The aim is to identify which of 17 films with (11-20) faces that contain oxygen has an ionisation energy of 3.946 eV, within 0.100 eV. The ionisation energy is calculated for one candidate at a time, using PBE in GPAW.

Earlier calculations provide the mean nearest-neighbour distance for every candidate, as summarised in the following table.

\begin{tabular}{lrrr}
\hline
candidate & crystal structure & film & mean nearest-neighbour distance (Å) \\
\hline
PbAs2O6(11-20) & P-31m & 7.5 Å & 1.870 \\
Al2CuAgO4(11-20) & P-6m2 & 7.3 Å & 1.880 \\
SrMoGeO6(11-20) & P312 & 5.2 Å & 1.843 \\
AlAgO2(11-20) & R-3m & 7.3 Å & 1.912 \\
MnZnSO(11-20) & P3m1 & 3.6 Å & 2.004 \\
ZnCdO2(11-20) & R3m & 3.4 Å & 1.911 \\
InCuO2(11-20) & R3m & 5.2 Å & 1.960 \\
RbClO3(11-20) & R3m & 9.1 Å & 1.812 \\
LuYO3(11-20) & P3m1 & 5.5 Å & 2.129 \\
Ba2SO(11-20) & P3m1 & 4.6 Å & 2.577 \\
MgZnO2(11-20) & R3m & 6.5 Å & 1.922 \\
LaTiTaO6(11-20) & P312 & 10.5 Å & 1.967 \\
AlCuO2(11-20) & P6\_3/mmc & 4.3 Å & 1.823 \\
MgZn2CdO4(11-20) & P3m1 & 5.0 Å & 1.949 \\
YBiO3(11-20) & P3m1 & 3.8 Å & 2.149 \\
AlInO3(11-20) & R3c & 10.4 Å & 1.926 \\
LaYO3(11-20) & P3m1 & 5.7 Å & 2.195 \\
\hline
\end{tabular}

For films with (11-20) faces that contain oxygen, previous results indicate that the ionisation energy is mostly lower where the mean nearest-neighbour distance is larger. The next candidate is chosen on this basis.

For PbAs2O6(11-20), the first crystal considered, the calculation gives 7.273 eV.

The target has been exceeded, which calls for a larger mean nearest-neighbour distance. The next candidate is Ba2SO(11-20), with 2.577 Å, and the result is 3.783 eV.

This is too low, so a crystal with a smaller mean nearest-neighbour distance is chosen next: LaYO3(11-20), with a mean nearest-neighbour distance of 2.195 Å. It gives 3.838 eV.

The value lies below the target. The search therefore moves to LuYO3(11-20), whose mean nearest-neighbour distance of 2.129 Å is smaller, and obtains 3.905 eV.

This crystal meets the criterion, and no further candidates need to be examined.